The search covers 8 crystals that contain sodium. Target: a minimum direct gap of 1.3 eV, within 0.2 eV. Each candidate is calculated in turn, with PBEsol in ABINIT.

The formation energy of every candidate is known from earlier calculations. It is listed below.

```
candidate,structure,formation energy (eV/atom)
Na2Li2SeO,R-3m,-1.0596
NaH2ClO,Cmcm,-1.4008
Rb2NaAlF6,Fm-3m,-3.1856
Na3AuO3,P4_2/mnm,-1.1012
BaNaNbSnO6,F-43m,-2.4106
Na2Li2TeO,R-3m,-0.8958
Cs2K3NaTeO2,P-4m2,-1.0124
Na2Li2SO,R-3m,-1.1323
```

Earlier results cover crystals that contain sodium. In these, the minimum direct gap is mostly smaller where the formation energy is higher. The search uses this as a guide.

Cs2K3NaTeO2 is calculated first. It gives 0.2 eV. The result falls short of the target. So the search moves to a lower formation energy, picking NaH2ClO (-1.4008 eV/atom). The result is 5.1 eV. The linear estimate calls for a formation energy near -1.0996 eV/atom. The closest remaining candidate is Na3AuO3, with -1.1012 eV/atom. The result is 2.1 eV. A straight line through the last two results points to a formation energy of roughly -1.0213 eV/atom. Among those left, Na2Li2SeO is nearest with -1.0596 eV/atom. Its result is 1.3 eV. The result matches 1.3 eV. This crystal is the answer.